Finding the share of Se replaced by Te that gives GaIn5Se6 (single layer) a chosen formation energy

At which share of Se replaced by Te does GaIn5Se6 (single layer) have a formation energy of −0.2795 eV/atom, within 0.0090 eV/atom? Calculations with PBEsol in VASP provide the answer. It is worth keeping in mind that the runs are limited to a fixed set of settings, namely 0, 33.3, 66.7, 83.3 and 100 %.

Our first run is at 66.7 %. It gives −0.3282 eV/atom.

That is too low, and a single run does not show which way to move, so a second run follows at 100 %. It gives −0.2598 eV/atom.

Drawing a straight line through the last two results, we expect the target near 90 %. We run the closest available setting, 83.3 %, and obtain −0.2831 eV/atom.

Since this lies within the tolerance, no further runs are needed. In total the search took three runs.